Matching a target band gap within crystals that contain magnesium

Goal: one of 13 crystals that contain magnesium with a band gap of 5.4 eV, within 0.2 eV. Candidates are calculated singly with G0W0@r2SCAN in VASP 6.6.1. For the structures, I used the result of a relaxation with PBEsol done before these runs. The table below lists the mean atomic mass of each candidate, which is already known.

```
candidate              mean atomic mass (u)
Li4Mg4BiAs3 (P-43m)                    46.6
Li2Mg2BiAs (P-4m2)                     57.7
LiMgBi (half-Heusler)                  80.1
LiMgAs (half-Heusler)                  35.4
MgZnS2 (P3m1)                          38.5
Ca2MgS3 (Immm)                         33.4
MgS (wurtzite)                         28.2
MgZn3Cd2S6 (P31m)                      53.1
MgCdTeSe (P3m1)                        85.8
MgO (rock salt)                        20.2
Ca2MgO3 (Immm)                         25.4
Mg3Be2Se4S (I-4m2)                     43.9
Li4Mg4Bi3As (P-43m)                    68.9
```

In earlier results for crystals that contain magnesium, the band gap mostly went down when the mean atomic mass went up. This guides the search. My first run is for MgCdTeSe, and the result is 2.2 eV. Below the target. A crystal with a lower mean atomic mass comes next, MgZn3Cd2S6 with 53.1 u, giving 3.3 eV. Too low, so I move to a lower mean atomic mass and pick Ca2MgS3 (33.4 u). The result is 4.6 eV. Drawing a straight line through the last two points, I expect the target near a mean atomic mass of 21.3 u. I take MgO, at 20.2 u the nearest one left, and get 7.7 eV. The straight line through the last two results crosses the target at a mean atomic mass near 30.0 u. The nearest candidate still open is MgS, with 28.2 u, and its result is 5.5 eV. The search ends with MgS, which gives 5.5 eV. I needed five runs.